Using PBE+D4 in the unnamed code, candidates from 8 crystals that contain platinum are calculated in turn to find a density of 10.5 g/cm³, within 0.3 g/cm³. The table gives the mean atomic mass of each candidate, known in advance.

<table>
<tr><th>candidate</th><th>mean atomic mass (u)</th></tr>
<tr><td>PtS2 (CdI2 type)</td><td>86.40</td></tr>
<tr><td>FePt (P4/mmm)</td><td>125.46</td></tr>
<tr><td>MnPt (P4/mmm)</td><td>125.01</td></tr>
<tr><td>Al2Pt (antifluorite)</td><td>83.01</td></tr>
<tr><td>PtGe2 (Pnnm)</td><td>113.45</td></tr>
<tr><td>PtSn2 (fluorite)</td><td>144.17</td></tr>
<tr><td>TiPt3 (Cu3Au type)</td><td>158.28</td></tr>
<tr><td>PtSe2 (CdI2 type)</td><td>117.67</td></tr>
</table>

Earlier results for crystals that contain platinum show that those with a higher mean atomic mass mostly have a higher density. This guides the choice. A first calculation for FePt gives 15.3 g/cm³. The value lies above the target. A lower mean atomic mass is called for, and PtS2, at 86.40 u, gives 8.1 g/cm³. That is below the target, so the next candidate should have a higher mean atomic mass: PtGe2, whose mean atomic mass is 113.45 u. It gives 10.7 g/cm³. Close enough to 10.5 g/cm³, so this crystal is the one looked for.